For Cu3Se2 (P-42_1m), the biaxial strain in the (001) plane is sought that gives a volume per atom of 16.903 Å³, with a tolerance of 0.020 Å³. All runs use r2SCAN in VASP 6.6.1. Only the settings -3.6, -2.4, -1.2 and 0 % are available for the calculations.

At 0 % the first result is 17.353 Å³. The current result is too high. It is known that stretching a crystal usually gives it more volume, so the search moves to -1.2 %, where the value is 17.199 Å³. On a linear estimate the target lies at about -3.5 %. Of the settings available, -3.6 % is nearest. It gives 16.905 Å³. The value is within the tolerance, which ends the search after three runs.